The aim is to find the strain along [11-20] under uniaxial stress at which the density of ZnTe (wurtzite) reaches 5.558 g/cm³, to within 0.005 g/cm³. This is answered with r2SCAN calculations in VASP. It should be borne in mind that the workflow permits runs at -2, -1, 0, +1 and +2 % alone.

A first calculation at 0 % returns 5.606 g/cm³. The value so far is too high. Since stretching a crystal usually lowers its density, the next setting lies on the side this indicates, and +2 % gives 5.557 g/cm³.

The result is within tolerance, which concludes the search. By interpolation between the calculated points, the value would equal 5.558 g/cm³ at roughly +1.96 %.